# Searching among crystals that contain arsenic for a target band gap

We have 15 crystals that contain arsenic and want one with a band gap of 0.83 eV, give or take 0.05 eV. The band gap is obtained from RPBE calculations in VASP, for one candidate after another.

The candidates and their known mean atomic masses are as follows.

| candidate | structure | mean atomic mass (u) |
|---|---|---|
| RuAs2 | Pnnm | 83.6 |
| PtAs2 | Pnnm | 115.0 |
| CoAs2 | Pnnm | 69.6 |
| GaInAs2 | P-4m2 | 83.6 |
| Al2BAs3 | I-4m2 | 48.3 |
| Al4As3P | Pm | 45.5 |
| Ga2SbAs | R3m | 84.0 |
| BaMg2As2 | P-3m1 | 67.2 |
| AlInAsP | Pmm2 | 61.9 |
| AlInAsP | P3m1 | 61.9 |
| Ga3BAs4 | P-43m | 65.0 |
| Al5InAs6 | P31m | 58.3 |
| In2AsP | P-4m2 | 83.9 |
| NbAs | I4_1md | 83.9 |
| In2SbAs | R3m | 106.6 |

In earlier results for crystals that contain arsenic, candidates with a higher mean atomic mass have mostly had a smaller band gap, which points the search in a useful direction.

The search begins with In2SbAs, which gives 0.00 eV. The value is below the target, so we turn to a crystal with a lower mean atomic mass. For RuAs2, at 83.6 u, the result is 0.46 eV. A straight line through the last two results puts the target at a mean atomic mass of about 65.1 u. Of the candidates left, Ga3BAs4 comes nearest (65.0 u), and it gives 0.48 eV. To bring the value up, we pick Al2BAs3, whose mean atomic mass of 48.3 u is lower. This yields 0.84 eV. This result is within the tolerance of the target value, so the search stops, having needed four runs.